Using PBEsol in the unnamed code, we search for the share of Mo replaced by Pb at which the lattice parameter c of WMo2 (C2/m) equals 5.4695 Å, give or take 0.0040 Å. Calculations are available only at 0, 4.17, 6.25 and 25 %, so the answer has to be one of these settings.

We begin at 0 % and obtain 5.4329 Å. Too low at the outermost setting: the remaining candidates all lie on one side. Moving to 6.25 %, we obtain 5.4673 Å. Since this is within the tolerance of the target value, the search is complete after two runs.